## Finding the pressure that gives YNi2B2C (I4/mmm) a chosen density

The question here is at which pressure the density of YNi2B2C (I4/mmm) reaches 6.434 g/cm³, to within 0.020 g/cm³. We answer it with PBEsol calculations in VASP. Only a fixed set of settings is available for the runs, namely 0, 5, 10 and 15 GPa.

To start, we try 0 GPa, which gives 6.293 g/cm³. The result so far is too low. Since pressure raises the density, the next setting should lie on the side that corrects this, so we ran 10 GPa, which gave 6.586 g/cm³. From a linear estimate based on the last two runs, about 4.8 GPa should reach the target. The closest setting available is 5 GPa, giving 6.445 g/cm³. This meets the target within the tolerance, and the search stops here. All together, three runs were made.